The task is to find, among 11 crystals of space group Cmm2 that contain oxygen, a crystal whose minimum optical phonon frequency is 58.43 cm⁻¹, allowing a deviation of 4.00 cm⁻¹. We calculate the candidates one after another with PET-OMat-S in UPET. We start from earlier calculations, which provide the bulk modulus of each candidate. The following table summarizes them.

```
candidate,bulk modulus (GPa)
TiIr2WO8,231.9
VIr2RuO8,232.5
Zr2NbVO8,189.1
ZrHfTaNbO8,203.3
Hf2NbAlO8,198.1
IrRu2MoO8,233.3
W2SiGeO8,223.9
TiIrRu2O8,238.8
NbIrRu2O8,237.9
Nb2IrWO8,217.7
TaIr2RuO8,243.4
```

Earlier results for crystals of space group Cmm2 that contain oxygen show that those with a higher bulk modulus mostly have a higher minimum optical phonon frequency. We use this trend to guide our choice.

1. We begin with TiIr2WO8. Its minimum optical phonon frequency comes out as 143.94 cm⁻¹.
2. Because this is too high, the next run is for Zr2NbVO8, a crystal with a lower bulk modulus (189.1 GPa). It yields 51.33 cm⁻¹.
3. If we draw a straight line through the last two results, we expect the target near a bulk modulus of 192.4 GPa. The closest remaining crystal is Hf2NbAlO8 (198.1 GPa), which yields 60.52 cm⁻¹.

With this result we have found the crystal we were looking for, and no further candidates need to be examined.